**Matching a target Debye temperature among crystals of three elements**

Among 12 crystals of three elements, one with a Debye temperature of 408 K, within 20 K, was sought. Candidates were calculated one after another with PET-OMAD-S, using UPET.

The volume per atom of each candidate, known from earlier calculations, was as follows.

| candidate | structure | volume per atom (Å³) |
|---|---|---|
| ZnCd3Te4 | Pm-3m | 26.0 |
| CdSnO3 | R-3 | 13.0 |
| NbWMo2 | Heusler | 15.9 |
| Li3BiSe4 | Cmmm | 20.3 |
| Mg5Se4S | Immm | 19.6 |
| MgCd2S3 | Imm2 | 24.0 |
| MgCu2N2 | P-3m1 | 10.2 |
| NbMoB4 | P6/mmm | 8.8 |
| TaWGe2 | R-3m | 17.0 |
| W2MoSi6 | C222 | 13.3 |
| YScN2 | I4_1/amd | 12.8 |
| CdHg2Te3 | I-4m2 | 34.5 |

In earlier results for crystals of three elements, those with a larger volume per atom tended to have a lower Debye temperature. Candidates were chosen with this in mind.

1. The search began with ZnCd3Te4, which gave 195 K.
2. The value lay below the target, so Mg5Se4S, with a smaller volume per atom (19.6 Å³), followed. It gave 404 K.

This crystal matched the target of 408 K, and the search was ended after two runs.